For LaS (rock salt), we look for the pressure that brings the lattice parameter a to 5.8049 Å, within 0.0030 Å. Each setting is calculated with PET-OMAD-S, using UPET 0.3.1. Only the following settings can be run: 0, 0.5, 1, 1.5 and 2 GPa.

We start at 0 GPa and obtain 5.8241 Å. So far the result is too high. From physics we know that pressure usually shortens the lattice parameters. Following that, the next run is at 0.5 GPa, which gives 5.8153 Å. The linear estimate from the last two runs is about 1.09 GPa. The nearest setting that can be used is 1 GPa. It gives 5.8043 Å. The result falls within the tolerance. No further runs are needed.